Ga4InSb5 (Cm): determination of the share of Ga replaced by Zn required for a specified lattice parameter b

At what share of Ga replaced by Zn does Ga4InSb5 (Cm) have a lattice parameter b of 4.3230 Å, within 0.0030 Å? This is determined by calculation, using PBEsol in VASP. Only the settings 0, 8.33, 12.5 and 25 % are available for calculation.

A first calculation at 8.33 % yields 4.3767 Å. That is too high. To establish the direction, a second run at 0 % was made, giving 4.3828 Å.

That moved away from the target, so we went the other way, to 12.5 %, which gives 4.3576 Å. The last two runs, joined by a straight line, point to about 29.7 %. The run at 25 %, the nearest available, gives 4.3243 Å. The result is within tolerance of the target of 4.3230 Å, and the search closes here.